### The volume per atom of LiAg (CsCl type) as a function of share of Li replaced by Ca: work so far

We want to find the share of Li replaced by Ca at which the volume per atom of LiAg (CsCl type) comes to 20.1 Å³, to within 0.5 Å³, using PET-OMat-S calculations in UPET 0.3.1. We can run the calculation at 0, 33.3, 66.7 and 100 %, but not at settings between these values.

The first run, at 0 %, gives 16.1 Å³. The first run already used the setting at the end of the range, and its value came out too low. Only settings on one side remain, so the next run used 33.3 %, which gave 20.2 Å³. This result is inside the tolerance, so the search is complete. Between the runs, an interpolation suggests that 20.1 Å³ would be hit at about 32.5 %.